Calculations with r2SCAN, performed with VASP, are used to establish at which biaxial strain in the (0001) plane the minimum direct gap of BaSr2Cl6 (P-6) comes to 5.39 eV within 0.02 eV. The settings open to calculation are restricted to -4.5, -3, -1.5 and 0 %.

At 0 %, the first run yields 5.13 eV. The first run was made at the outermost setting available, and the value it gave lies below the target. Only settings on one side therefore remain, and the next run is made at -1.5 %, which gives 5.27 eV. A straight line through the last two runs reaches the target at about -2.8 %. The nearest available setting is -3 %, which gives 5.40 eV. This is within the tolerance, and the search ends.